Search over pressure for a chosen lattice parameter a of ScTaO4 (P-4m2)

At what pressure does the lattice parameter a of ScTaO4 (P-4m2) come to 3.456 Å within 0.002 Å? I determined this with PBEsol calculations in VASP. The available runs cover 0, 2.5, 5, 7.5 and 10 GPa and nothing in between.

The run at 0 GPa comes out at 3.486 Å. With the value too high, I used what is known from physics: pressure usually shortens the lattice parameters. That pointed me to 2.5 GPa, and the run gave 3.475 Å.

A linear estimate gives about 6.8 GPa. The nearest available setting is 7.5 GPa, and there the value is 3.455 Å. That is within the tolerance, so I ended the search here after three runs.

For reference, here are all the runs from this entry, in the order they were made.

```
pressure (GPa)  a (Å)
0               3.486
2.5             3.475
7.5             3.455
```